Here the band gap of Mo4Te7S (Cm) should come out at 0.560 eV, within 0.003 eV. The unknown is the biaxial strain in the (001) plane. We search for it with rev-vdW-DF2 runs in Quantum ESPRESSO. Runs are only possible at -3, -1.5, 0, +1.5 and +3 %.

At 0 %, the starting point, the value is 0.503 eV.
The value is below the target. To find out which way to move, we add a run at +3 %. This gives 0.559 eV.
That is close enough to 0.560 eV. The search stops after two runs.